Question: which of 14 crystals that contain fluorine reaches a band gap of 6.7 eV, within 0.3 eV? Candidates are taken one by one and calculated with r2SCAN+D3(BJ) in GPAW 26.7.0. These values rest on structures relaxed earlier with PBE+D3(BJ).

Below, the candidates are listed with their known mean atomic masses.

```
candidate  structure  mean atomic mass (u)
AgF2            Pbca                 48.62
Au3F8         P2_1/c                 67.54
BrF3          Cmc2_1                 34.22
AgF2          P2_1/c                 48.62
Ca2CdSnF8       P4mm                 38.60
LiBiNF           R3m                 62.23
CuAuO4F2          C2                 45.31
SiPbN2F2        Cmmm                 50.22
LiAsNF           R3m                 28.72
SiGeN2F2        Cmmm                 27.79
MgB2F8         P-3m1                 17.99
Ca2SnPbF8       P4mm                 46.50
SbPF10           P-1                 28.56
H6CNF            R3m                  5.67
```

Among crystals that contain fluorine, a higher mean atomic mass has mostly gone with a smaller band gap in earlier results. The search uses this to pick candidates.

First calculated: Au3F8, giving 0.0 eV. Below the target. Next is SiGeN2F2, with a mean atomic mass of 27.79 u, which is lower. The calculation gives 1.9 eV. That is below the target, so the next candidate has a lower mean atomic mass: H6CNF, at 5.67 u. It gives 6.7 eV. This crystal is the one that was looked for, so the search stops here.